Sought: the biaxial strain in its plane that brings the mean nearest-neighbour distance of TaNbSb2S8 (single layer) to 2.5002 Å, within 0.0006 Å. Each run uses PBE in the unnamed plane-wave code. The available settings are -1, -0.5, 0, +0.5 and +1 %. No other setting can be run.

Starting at +1 %, the result is 2.5062 Å.
It is known that stretching a crystal usually moves its atoms apart. Because the current value is too high, the next run used +0.5 % and obtained 2.5031 Å.
The last two runs, joined by a straight line, point to about +0.03 %. At 0 %, the nearest available setting, the result is 2.5001 Å.
That result is within the tolerance, and the search stops after three runs.

The following table gathers these runs in the order in which they were made.

| strain (%) | mean nearest-neighbour distance (Å) |
|---|---|
| 1 | 2.5062 |
| 0.5 | 2.5031 |
| 0 | 2.5001 |